The goal is a mean nearest-neighbour distance of 2.4027 Å, within 0.0009 Å, for AlP (zinc blende), and the setting we vary is the biaxial strain in the (001) plane. All runs use PBE in ABINIT. Only the settings 0, +0.75, +1.5 and +2.25 % are available for runs, so the search is limited to these.

At 0 %, the first calculation yields 2.3844 Å.

Our current value is too low. Physics points the way here: stretching a crystal usually moves its atoms apart. Following that, we moved to +1.5 % and obtained 2.3967 Å.

The linear estimate from the last two runs is about +2.23 %. The closest setting we can use is +2.25 %, which yields 2.4029 Å.

With that, the result sits within the tolerance of the target, and the search closes after three runs.

Taken together, the calculations above make up the following sequence of runs.

| strain (%) | mean nearest-neighbour distance (Å) |
|---|---|
| 0 | 2.3844 |
| 1.5 | 2.3967 |
| 2.25 | 2.4029 |